The question here is which biaxial strain in the (001) plane gives ZrHfO4 (P-4m2) a volume per atom of 11.214 Å³, within 0.030 Å³. We calculate the volume per atom with PBE, using VASP. Our runs are limited to the settings -1, 0, +1 and +2 %.

At 0 %, our first run yields 11.384 Å³. The current value is too high, and stretching a crystal usually gives it more volume. The next setting is therefore -1 %. It returns 11.208 Å³. This meets the target of 11.214 Å³ within the tolerance, and the search finishes after two runs. Interpolation between the runs places the exact value of 11.214 Å³ at about -0.97 %.